The task is to find the strain along [0001] under uniaxial stress at which the uniaxial stress of AuPt (WC type) reaches -0.788 GPa, within 0.100 GPa. This is answered by calculations with PET-OMat-S in UPET 0.3.1. The settings for which runs can be made are limited to -1, -0.5, +0.5 and +1 %. Values between or beyond these cannot be calculated.

A first run is made at +1 %. It gives 1.414 GPa.

The current value is too high. It is known that more stretching needs more tensile stress, so the search continues with -0.5 %, which yields -0.763 GPa.

The target is thus met within the tolerance, and the search concludes after two runs.